Which of 10 crystals that contain gallium has an elastic constant C13 of 47.41 GPa, within 4.00 GPa? We calculated the elastic constant C13 one candidate at a time with LDA in SIESTA. From earlier calculations, the candidates have the following values of volume per atom.

```json
[
  {"candidate": "AlGaSe3", "structure": "R32", "volume per atom (Å³)": 20.567},
  {"candidate": "GaInSb2", "structure": "P4/mmm", "volume per atom (Å³)": 25.267},
  {"candidate": "Ga2TeSe", "structure": "R3m", "volume per atom (Å³)": 26.154},
  {"candidate": "GaInAsN", "structure": "P3m1", "volume per atom (Å³)": 18.566},
  {"candidate": "GaInTeSe", "structure": "P-6m2", "volume per atom (Å³)": 28.859},
  {"candidate": "AlGaSe3", "structure": "R-3", "volume per atom (Å³)": 20.575},
  {"candidate": "Ba2GaSbO6", "structure": "P4/mmm", "volume per atom (Å³)": 12.987},
  {"candidate": "Sc2GaN3", "structure": "P-3m1", "volume per atom (Å³)": 10.375},
  {"candidate": "Ga3AsN2", "structure": "I-4m2", "volume per atom (Å³)": 14.350},
  {"candidate": "GaInSb2", "structure": "P3m1", "volume per atom (Å³)": 31.049}
]
```

Among crystals that contain gallium, a larger volume per atom has mostly gone with a lower elastic constant C13 in earlier results, and this guides which candidate to try. We started with GaInSb2 (P3m1), which gives 26.04 GPa. Too low, so a smaller volume per atom was needed next. Ga2TeSe, with a volume per atom of 26.154 Å³, yields 15.80 GPa. Against the rule of thumb, Ga2TeSe took the value further from the target, which shows that the volume per atom alone does not decide the outcome. The search went on. Since the result is too low, we chose AlGaSe3 (R32), whose volume per atom is smaller at 20.567 Å³, and obtained 47.00 GPa. That is close enough to the target, 47.41 GPa, and the search ends with this crystal after three runs.